Finding a crystal with a chosen formation energy among crystals of space group Pnma

This section searches 13 crystals of space group Pnma for a formation energy of −0.78 eV/atom, with a tolerance of 0.10 eV/atom. The formation energy is calculated for each candidate in turn, with LDA in SIESTA.

The following values of mean nearest-neighbour distance come from earlier calculations on the candidates.

<table>
<tr><th>candidate</th><th>mean nearest-neighbour distance (Å)</th></tr>
<tr><td>IrSi</td><td>2.3992</td></tr>
<tr><td>LiNiP</td><td>2.3165</td></tr>
<tr><td>Pt2Ge</td><td>2.4633</td></tr>
<tr><td>ZnAgF3</td><td>2.0691</td></tr>
<tr><td>CoSi</td><td>2.2434</td></tr>
<tr><td>SrCaO2</td><td>2.3143</td></tr>
<tr><td>CaMnO3</td><td>1.9561</td></tr>
<tr><td>SrZrO3</td><td>2.1595</td></tr>
<tr><td>MgGeO3</td><td>1.9242</td></tr>
<tr><td>Li3PO4</td><td>1.6769</td></tr>
<tr><td>LiFeAsO4</td><td>1.8212</td></tr>
<tr><td>MoTeSe</td><td>2.6247</td></tr>
<tr><td>KTaO3</td><td>2.0535</td></tr>
</table>

For crystals of space group Pnma, earlier results suggest that the formation energy is mostly higher where the mean nearest-neighbour distance is larger. The choice of candidates follows this trend. The first candidate is SrCaO2, with a formation energy of −3.28 eV/atom. The result is below the target. The next candidate, MoTeSe, has a larger mean nearest-neighbour distance of 2.6247 Å and gives −0.38 eV/atom. Since the value is too high, the search turns to a smaller mean nearest-neighbour distance, choosing Pt2Ge (2.4633 Å). It gives −0.33 eV/atom. The result for Pt2Ge does not follow the rule of thumb and lies further from the target. Other factors besides the mean nearest-neighbour distance play a part, and the search goes on. To bring the value down, a crystal with a smaller mean nearest-neighbour distance is chosen: IrSi, at 2.3992 Å. It gives −0.73 eV/atom. This crystal is the one that was looked for, so the search ends after four runs.